## Silicon-doped crystals: looking for a chosen substitution energy

The aim is to find, among 13 silicon-doped crystals, one whose substitution energy is -1.723 eV to within 0.200 eV. Each candidate is calculated in turn with r2SCAN, using the unnamed code. For each candidate, the change in volume per atom from earlier calculations is as follows.

```json
[
  {"candidate": "Al5As2P3", "crystal structure": "I-4m2", "defect": "Si-doped, cell of 50 atoms", "change in volume (%)": -0.6},
  {"candidate": "Ti4Co7Ge6", "crystal structure": "Im-3m", "defect": "Si-doped, cell of 34 atoms", "change in volume (%)": -0.5},
  {"candidate": "Mo2C", "crystal structure": "P-31m", "defect": "Si-doped, cell of 27 atoms", "change in volume (%)": 3.3},
  {"candidate": "Cu3PSe4", "crystal structure": "I-42m", "defect": "Si-doped, cell of 32 atoms", "change in volume (%)": 0.1},
  {"candidate": "AlAs", "crystal structure": "NiAs type", "defect": "Si-doped, cell of 72 atoms", "change in volume (%)": 0.0},
  {"candidate": "ScGa2N3", "crystal structure": "P6_3mc", "defect": "Si-doped, cell of 48 atoms", "change in volume (%)": 2.8},
  {"candidate": "Ca2SnO4", "crystal structure": "Pbam", "defect": "Si-doped, cell of 28 atoms", "change in volume (%)": -3.8},
  {"candidate": "NiPdGe", "crystal structure": "P4/nmm", "defect": "Si-doped, cell of 24 atoms", "change in volume (%)": -0.8},
  {"candidate": "TiAl3", "crystal structure": "Cu3Au type", "defect": "Si-doped, cell of 64 atoms", "change in volume (%)": -0.3},
  {"candidate": "Th4AsP3", "crystal structure": "Im-3m", "defect": "Si-doped, cell of 32 atoms", "change in volume (%)": 0.0},
  {"candidate": "CrMoCN", "crystal structure": "P-6m2", "defect": "Si-doped, cell of 32 atoms", "change in volume (%)": 3.3},
  {"candidate": "Al2InBSb4", "crystal structure": "R3m", "defect": "Si-doped, cell of 32 atoms", "change in volume (%)": 2.3},
  {"candidate": "Ga3BSbP3", "crystal structure": "Pmm2", "defect": "Si-doped, cell of 32 atoms", "change in volume (%)": 0.0}
]
```

Past results for silicon-doped crystals point the way: a larger change in volume per atom has mostly come with a higher substitution energy, and the choice follows from that.

We start with Si-doped Th4AsP3, which gives a substitution energy of 1.817 eV. Being too high, this points towards a smaller change in volume per atom. The candidate Si-doped Ca2SnO4, with a change in volume per atom of -3.8 %, gives -1.785 eV. With that, the crystal we were after is found, after two runs.